Determination of the pressure that yields a prescribed maximum atomic spin moment in MnPSe3 (R-3)

A sequence of runs with rev-vdW-DF2 in VASP 6.6.1 is carried out to identify the pressure at which the maximum atomic spin moment of MnPSe3 (R-3) equals 3.940 μB within 0.030 μB. The settings considered here are restricted to 0, 2, 4 and 8 GPa.

At 0 GPa, a value of 4.119 μB is obtained.

Since the result at the outermost setting already exceeded the target, only settings on one side were left. The calculation was then repeated with 2 GPa, which gave 4.062 μB.

A linear estimate from the last two runs places the target near 6.3 GPa. The closest setting available is 8 GPa, and it yields 3.834 μB.

A straight line through the last two runs reaches the target at about 5.2 GPa. The nearest available setting, 4 GPa, gives 4.002 μB.

Between the neighbouring settings 4 GPa and 8 GPa, the computed values pass the target of 3.940 μB, but neither is within the tolerance. The smallest deviation is found for 4 GPa, at 4.002 μB. Interpolating linearly between the two gives an estimate of about 5.5 GPa for the target.